Searching crystals of three elements for a chosen band gap

Here we look for a crystal with a band gap of 3.48 eV, within 0.10 eV, among 13 crystals of three elements. One candidate at a time is calculated with RPBE using VASP. The structures used here were relaxed beforehand with a different method, PBE. We already know the mean atomic mass of all candidates. It is listed below.

| candidate | structure | mean atomic mass (u) |
|---|---|---|
| Mn3SnP | R-3m | 62.90 |
| Cd4Te3Se | R3m | 113.93 |
| Si3SnO8 | C2 | 27.58 |
| CoNiGe2 | Pmn2_1 | 65.72 |
| Si3GeO8 | C2 | 23.74 |
| NbAlO4 | C2/m | 30.65 |
| Sr2Zn5Ag5 | P6mm | 86.79 |
| Cd2TeSe | P3m1 | 107.85 |
| InCuPd | P3m1 | 94.93 |
| Cs5Ca2As3 | I4/mmm | 96.95 |
| ZrHf2N2 | R3m | 95.24 |
| HfZnO3 | Cm | 58.37 |
| NaZnSn | P6_3/mmc | 69.03 |

Since earlier results for crystals of three elements show that a higher mean atomic mass mostly comes with a smaller band gap, the mean atomic mass gives us a hint about where to look.

1. Starting with ZrHf2N2, the calculation yields 0.00 eV.
2. That falls short, so the next candidate is NbAlO4, with a lower mean atomic mass of 30.65 u. Its result is 3.69 eV.
3. Because the result is too high, we choose HfZnO3, whose mean atomic mass of 58.37 u is higher. Its result is 2.88 eV.

So far the search has not found a match. From the results and the rule that guided the search, the crystal we want should have a mean atomic mass between 30.65 u and 58.37 u, yet none of the remaining candidates falls in that range. The closest result came from NbAlO4, with 3.69 eV.